### Finding the biaxial strain in the (001) plane that gives GeSnN2 (Ima2) its wanted band gap

For GeSnN2 (Ima2), we search for the biaxial strain in the (001) plane that brings the band gap to 0.96 eV, within 0.01 eV. Each run uses SCAN in VASP. We use crystal structures that PBE relaxed beforehand. The available runs use -1, -0.5, 0, +0.5 and +1 %, and nothing lies in between.

The first run, at 0 %, gives 0.94 eV. The value is too low, but one run cannot tell us the direction. So we try -1 % and obtain 0.89 eV. Drawing a straight line through the last two results, we expect the target at about +0.40 %. The closest setting we can use is +0.5 %, which yields 0.96 eV. That is close enough to the target of 0.96 eV, and the search ends here.